Among 12 crystals that contain silicon, which one has a bulk modulus of 179.84 GPa? The tolerance is 5.00 GPa. Candidates are calculated one after another with PBEsol in VASP.

The candidates and their volumes per atom, known from earlier calculations, are shown in the table below.

```
candidate        structure  volume per atom (Å³)
HfMoSi                Ima2                  16.0
MgCu2SiSe2S2          Fmm2                  19.8
HfSiS4            I4_1/amd                  20.4
Si5GeSn2             P-42m                  23.6
LaCu2Si2              Fmmm                  16.6
SiSnS4                 I-4                  24.6
SiGe3Sn2              P3m1                  26.2
Si5Pb                 P3m1                  22.7
SiSn3C4              P-43m                  14.3
ScAuSi        half-Heusler                  19.1
CoPtSi4             P4/mmm                  14.1
W2SiGe               P-6m2                  15.2
```

Among crystals that contain silicon, a larger volume per atom mostly goes with a lower bulk modulus. The search uses this rule to choose the next candidate. The search begins with Si5GeSn2, which gives a bulk modulus of 72.61 GPa. The target is higher than this result. A candidate with a smaller volume per atom is therefore chosen. LaCu2Si2, at 16.6 Å³, gives 118.75 GPa. The result falls short of the target. So we choose CoPtSi4, whose volume per atom is smaller at 14.1 Å³. Its result is 177.73 GPa. This crystal meets the requirement. The search ends after three runs.